Finding the pressure that gives Pt (fcc) a chosen entropy at 298 K

The question is which pressure gives Pt (fcc) an entropy at 298 K of 39.4 J/(K·mol of atoms), with a tolerance of 0.2 J/(K·mol of atoms). Runs with PBEsol in VASP settle it. The setting must come from the list 0, 2.5, 5 and 10 GPa, as these are the only values at which a run is possible.

A first calculation at 5 GPa returns 39.8 J/(K·mol of atoms). Too high a value and only one run leave the direction open. A second calculation at 2.5 GPa returns 40.3 J/(K·mol of atoms).

The previous step moves away from the target. We therefore run at 10 GPa, on the opposite side, and obtain 38.9 J/(K·mol of atoms). No available setting meets the target of 39.4 J/(K·mol of atoms). It lies between the results for the neighbouring settings 5 GPa and 10 GPa, but both miss the tolerance. The search reports 5 GPa as the closest, with 39.8 J/(K·mol of atoms), and a linear interpolation places the target at about 7.2 GPa.